Finding the biaxial strain in the (100) plane that gives BaO2 (I4/mmm) a chosen electronic permittivity

The biaxial strain in the (100) plane is varied for BaO2 (I4/mmm). The aim is an electronic permittivity of 3.688, with a tolerance of 0.004. VASP 6.6.1 computes each run with PBEsol. The available settings are -1.6, -0.8, 0, +0.8 and +1.6 %. No others can be used.

First run: at +0.8 %, the value is 3.651. The value is too low. With one run, the direction is unclear. We add a run at -0.8 %, with result 3.691. This matches the target of 3.688 within the tolerance. The search ends after two runs.